## Selection among crystals that contain silicon by effective hole mass

This memo records a search among 15 crystals that contain silicon for an effective hole mass of 0.497 mₑ within 0.070 mₑ, calculating one candidate at a time with optB88-vdW in SIESTA 5.4.2. Before these calculations, all structures had been relaxed with PBE. Band gap for each candidate, from earlier calculations:

| candidate | structure | band gap (eV) |
|---|---|---|
| Zr2SiGeO8 | Cmmm | 1.1 |
| Si2TeS3 | C2 | 2.2 |
| Zn2SiSnO6 | R3 | 2.2 |
| Zr2HfSiO8 | Cmmm | 2.4 |
| ZnSiN2 | R3m | 0.8 |
| Zr2TiSiO8 | Cmmm | 1.6 |
| HfSiO4 | I4_1/amd | 5.1 |
| SiC | P6_3mc | 1.9 |
| SiGeSn2O8 | P2/m | 0.9 |
| Si2GeSnO8 | Cmmm | 2.0 |
| SiSn3O8 | P2/m | 0.9 |
| SiGe2SnO8 | Pm | 1.2 |
| HfSiC2 | P3m1 | 0.9 |
| Si11Ge | Cm | 0.7 |
| SiGe3O8 | P2/m | 1.6 |

The choice of candidate follows a trend seen in earlier results for crystals that contain silicon. There, a larger band gap mostly comes with a larger effective hole mass.

SiGe3O8 is calculated first. Its effective hole mass is 1.359 mₑ. To bring the value down, a crystal with a smaller band gap is taken: ZnSiN2, at 0.8 eV. Its result is 0.583 mₑ. A straight line through the last two results places the target at a band gap of about 0.7 eV. Of the remaining candidates, Si11Ge is nearest, at 0.7 eV, and gives 0.208 mₑ. After three runs, the search ends with no crystal found. On the evidence and the guiding rule, the required band gap lies between 0.7 eV and 0.8 eV, and no remaining candidate has a band gap in that range. The nearest value obtained was that of ZnSiN2, 0.583 mₑ.